### Finding the pressure at which Si9Pb (R3m) reaches a target lattice parameter a

At which pressure does the lattice parameter a of Si9Pb (R3m) come to 3.869 Å, within 0.005 Å? This was determined from PET-MAD-S 1.6 calculations in UPET 0.3.1. Within this study, runs can be made at 0, 2, 4 and 6 GPa and at no other setting.

A first calculation at 0 GPa results in 3.935 Å.

At this stage the result was too high. It is known that pressure usually shortens the lattice parameters, so 2 GPa was chosen next, giving 3.901 Å.

From a straight line through the two most recent points, the target lies at roughly 3.9 GPa. At 4 GPa, the closest setting available, we obtain 3.870 Å.

No further settings were tried, as this value falls within the tolerance. The search thus required three runs.